# Locating the pressure that yields a desired minimum direct gap for Al2GaInN4 (P4/mmm)

The aim is a minimum direct gap of 2.284 eV (tolerance 0.010 eV) for Al2GaInN4 (P4/mmm), to be reached by varying the pressure. Calculations use PBEsol in VASP. Only the settings 0, 2, 4 and 8 GPa are admissible for the calculations.

The search begins at 2 GPa, with a result of 2.363 eV. Too high, but a single point leaves the direction open, so a second run follows at 4 GPa. It yields 2.439 eV. Linear estimation from the two latest runs gives about -0.1 GPa. The nearest available setting is 0 GPa, which returns 2.285 eV. This value falls inside the tolerance, which concludes the search.